# Screening crystals of four elements for a target volume per atom

Goal: among 11 crystals of four elements, find one with a volume per atom of 22.428 Å³ within 0.700 Å³. Each candidate is calculated in turn with WC using GPAW 26.7.0. Listed below: the known mean atomic mass of all candidates.

| candidate | structure | mean atomic mass (u) |
|---|---|---|
| MgHgTeSe | P3m1 | 107.87 |
| Ba2TiPbO6 | Fm-3m | 62.57 |
| ZnCdHgSe3 | Imm2 | 102.55 |
| AlGaAsP | P3m1 | 50.65 |
| LiAgSi2B2 | P-3m1 | 32.10 |
| Ga2TeSeS | Cc | 75.62 |
| YGa2InO6 | R3 | 43.92 |
| Zn3CdSe3S | R3m | 72.19 |
| Ba2ZrPbO6 | Fm-3m | 66.91 |
| Mg2ZnCdO4 | P4/mmm | 36.30 |
| AlGaBiSb | P3m1 | 106.86 |

Earlier results for crystals of four elements show that those with a higher mean atomic mass mostly have a larger volume per atom. This guides the choice. With Mg2ZnCdO4 as the starting point, the result is 10.626 Å³. Below target, so the search moves to a higher mean atomic mass: Ga2TeSeS at 75.62 u gives 26.843 Å³. From the last two results, a straight line points to a mean atomic mass near 64.92 u. Running Ba2ZrPbO6, at 66.91 u, gives 15.055 Å³. Linear estimate: a mean atomic mass near 72.36 u. The closest remaining candidate is Zn3CdSe3S at 72.19 u, which yields 22.842 Å³. This crystal is the one sought, matching 22.428 Å³. The search ends after four runs.